On the pressure needed for a given mean nearest-neighbour distance in AgIrW2 (Pmm2)

The question here is the pressure at which AgIrW2 (Pmm2) attains a mean nearest-neighbour distance of 2.733 Å, within 0.002 Å, and it is answered by calculations with optB86b-vdW in VASP 6.6.1. Runs could be performed at 0, 3, 6 and 12 GPa and at no other settings.

The first run, at 0 GPa, gives 2.767 Å. Here the value was too high, and pressure usually brings the atoms closer together. The next setting chosen on that basis was 6 GPa, giving 2.750 Å. Drawing a straight line through the last two results puts the target near 12.0 GPa, so the next run is at 12 GPa, the closest setting available. It gives 2.734 Å. Since this is within the tolerance of the target value, the search was complete after three runs.